A crystal with an effective electron mass of 0.66 mₑ, within a tolerance of 0.02 mₑ, is sought among 11 crystals that contain oxygen. Calculations are performed one crystal at a time, with PBEsol+U in SIESTA. The crystal structures used here had previously been relaxed with PBEsol.

The table below lists the minimum direct gap of the candidates, as determined in earlier calculations.

| candidate | structure | minimum direct gap (eV) |
|---|---|---|
| GeSn3O8 | P2 | 1.056 |
| Sr2ZrPbO6 | Amm2 | 1.177 |
| ZrTiPb2O6 | P4/mmm | 2.158 |
| Mg2HfTiO6 | P4/mmm | 1.147 |
| ScGa3Cu4O8 | P-3m1 | 1.937 |
| ZrTiPb2O6 | Pmm2 | 2.556 |
| HfSnPb2O6 | I4mm | 2.614 |
| KTi2AlO6 | Pmm2 | 3.734 |
| MnAl2O4 | spinel | 3.268 |
| Mg2SeSO8 | Amm2 | 3.458 |
| TiSnPb2O6 | Pmm2 | 1.954 |

For crystals that contain oxygen, earlier results indicate that the effective electron mass is mostly larger where the minimum direct gap is larger. The candidates are chosen on this basis.

Starting with TiSnPb2O6, a value of 0.52 mₑ was obtained.

To bring the value up, the next pick had a larger minimum direct gap. It was ZrTiPb2O6 (Pmm2), whose minimum direct gap was 2.556 eV, and the result was 0.31 mₑ.

The value obtained for ZrTiPb2O6 (Pmm2) runs counter to the rule of thumb, indicating that the minimum direct gap is not all that matters. The search is therefore continued. Being below the target, the result points to a larger minimum direct gap. For KTi2AlO6 (minimum direct gap 3.734 eV), the calculation gave 0.98 mₑ.

Joining the last two results by a straight line, the target corresponds to a minimum direct gap of approximately 3.171 eV. The calculation for MnAl2O4, the nearest remaining candidate at 3.268 eV, gave 0.37 mₑ.

A linear estimate from the last two points places the target near a minimum direct gap of 3.490 eV. The closest remaining candidate is Mg2SeSO8, at 3.458 eV, which yielded 0.65 mₑ.

This crystal reproduces 0.66 mₑ within the tolerance and is therefore the one that was looked for.